## Which biaxial strain in its plane gives Ga2Sb4Te3Se6 (single layer) the desired mean nearest-neighbour distance

Target: a mean nearest-neighbour distance of 2.6217 Å for Ga2Sb4Te3Se6 (single layer), within 0.0020 Å. Setting: biaxial strain in its plane. Method: PBE in GPAW. Calculations are available only at 0, +1, +2 and +4 %.

A first run at +2 % yields 2.6459 Å.

Because stretching a crystal usually moves its atoms apart, a result that is too high points to 0 %. That setting gives 2.6176 Å.

The results at 0 % and +2 % lie on either side of the target. A run at +1 % gives 2.6284 Å.

No setting meets the tolerance. The target of 2.6217 Å lies between the results for 0 % and +1 %, two neighbouring settings. The closer one is 0 %, with 2.6176 Å. A straight line between the two results reaches the target near +0.4 %.